# The formation energy of crystals of four elements and a search for a set value

There are 12 crystals of four elements to choose from. We want one with a formation energy of −2.429 eV/atom, give or take 0.100 eV/atom. We calculate one candidate at a time with PBEsol in Quantum ESPRESSO 7.5.

The following table gives the mean nearest-neighbour distance of every candidate, taken from earlier calculations.

| candidate | structure | mean nearest-neighbour distance (Å) |
|---|---|---|
| Na2TiMoO6 | R3 | 1.9433 |
| In4TeSeS2 | Pm | 2.6031 |
| HfTiPb2O6 | I4mm | 2.0572 |
| Sr2CrAuO4 | P4/mmm | 2.2025 |
| TaNbTe4Se4 | P2 | 2.7003 |
| CuAuICl | Pmm2 | 2.4644 |
| Ga2In3Sb4As | R3m | 2.6564 |
| Sc3CuAu2Si3 | Amm2 | 2.5499 |
| MnNi9PdPt | P4mm | 2.4983 |
| BaSrNb2O6 | P4/mmm | 2.1828 |
| YSc3B4O12 | R32 | 1.5314 |
| SrCoPO2 | P4/mmm | 2.2114 |

I used a trend from earlier results for crystals of four elements. In these, a larger mean nearest-neighbour distance mostly comes with a higher formation energy.

For TaNbTe4Se4, the first candidate, we get −0.430 eV/atom.

The result is above the target. The next candidate should have a smaller mean nearest-neighbour distance. We choose HfTiPb2O6, at 2.0572 Å. It gives −2.508 eV/atom.

The value is close enough to −2.429 eV/atom. This crystal is the answer.